# Screening films with (110) faces for a target ionisation energy

Which of 9 films with (110) faces has an ionisation energy of 6.51 eV, to within 0.06 eV? To answer this, candidates are calculated one after another with PBE0@PBE, using GPAW. Before the present calculations, PBEsol had been used to relax the crystal structures. The candidates and their band gaps, as known from earlier calculations, are summarised below.

\begin{tabular}{lrrr}
\hline
candidate & crystal structure & film & band gap (eV) \\
\hline
CdTe(110) & zinc blende & 11.5 Å & 2.728 \\
ZnCdTe2(110) & I-42d & 4.5 Å & 3.616 \\
Cs2PtBr6(110) & Fm-3m & 11.3 Å & 3.110 \\
CdSe(110) & zinc blende & 8.6 Å & 2.897 \\
MgZnO2(110) & – & 8 Å, Zn at the surface & 3.767 \\
MgWO4(110) & I4\_1/amd & 7.1 Å & 6.280 \\
RbBr(110) & CsCl type & 11.5 Å & 5.592 \\
GaAlN2(110) & P4/mmm & 6.2 Å & 2.314 \\
In2TeS(110) & Pmn2\_1 & 7.8 Å & 1.919 \\
\hline
\end{tabular}

Among films with (110) faces, earlier results indicate that a larger band gap mostly goes with a higher ionisation energy. The selection of candidates is guided accordingly.

The search started from MgZnO2(110), for which the calculated ionisation energy is 6.31 eV. As the value is too low, the search moved to a larger band gap, taking RbBr(110) (5.592 eV). The outcome was 6.51 eV. This crystal meets the requirement, and the search is accordingly closed.